The question is at which biaxial strain in the (001) plane the mean nearest-neighbour distance of CdGeP2 (I-42d) reaches 2.4035 Å, within 0.0020 Å. We answer it with PBEsol calculations in GPAW. The settings we can actually compute are 0, +1.5, +3 and +4.5 %, and no others.

The first run, at 0 %, gives 2.3899 Å.
So far the result is too low. The physics helps here: stretching a crystal usually moves its atoms apart. Following that, we run +3 % and obtain 2.4084 Å.
The runs at 0 % and +3 % enclose the target. A run at +1.5 %, between them, gives 2.3993 Å.
+1.5 % and +3 % are neighbouring settings, and the target of 2.4035 Å lies between their results. Neither result is within the tolerance, though. The closer one is +1.5 %, at 2.3993 Å. A straight line between the two results reaches 2.4035 Å at about +2.2 %.

Here are all of those runs together, in the order we ran them.

| strain (%) | mean nearest-neighbour distance (Å) |
|---|---|
| 0 | 2.3899 |
| 3 | 2.4084 |
| 1.5 | 2.3993 |